# Searching among crystals of space group P6_3/mmc for a given maximum zone-centre phonon frequency without LO shift

Which of 12 crystals of space group P6_3/mmc has a maximum zone-centre phonon frequency without LO shift of 355 cm⁻¹, give or take 10 cm⁻¹? To answer this, we calculate the maximum zone-centre phonon frequency without LO shift of one candidate after another, using PBEsol in the unnamed code. The table below lists the volume per atom of every candidate, taken from earlier calculations.

```
candidate  volume per atom (Å³)
ThSi                     32.520
AlAuS2                   19.056
SrCuSb                   25.174
Ta2Al3Ni                 14.452
Hf2AsP                   18.264
Sc2Ge                    18.966
Sn2SN2                   14.898
AlCuS2                   18.242
AlAgS2                   19.274
CsYO2                    20.058
SrCuN                    14.720
MgAgN                    13.910
```

Among crystals of space group P6_3/mmc, earlier results show that the maximum zone-centre phonon frequency without LO shift is mostly lower when the volume per atom is larger, which gives us a sensible order in which to test the candidates.

As a first candidate we take SrCuSb, which gives 192 cm⁻¹.

Because the value is below the target, we look for a smaller volume per atom and take Sc2Ge (18.966 Å³). Its result is 270 cm⁻¹.

Too low. A crystal with a smaller volume per atom should bring us closer, so we try Sn2SN2 with 14.898 Å³, which gives 571 cm⁻¹.

A straight line through the last two results puts the target at a volume per atom of about 17.817 Å³. Nearest remaining: AlCuS2 (18.242 Å³), which gives 499 cm⁻¹.

Because the value is above the target, we look for a larger volume per atom and take Hf2AsP (18.264 Å³). Its result is 390 cm⁻¹.

No untried candidate has a volume per atom between 18.264 Å³ and 18.966 Å³, which is the range that the results so far and the guiding rule point to for the crystal we are after. The search for a crystal meeting the target of 355 cm⁻¹ therefore finishes after five runs without a match, and the best result remains that of Hf2AsP, at 390 cm⁻¹.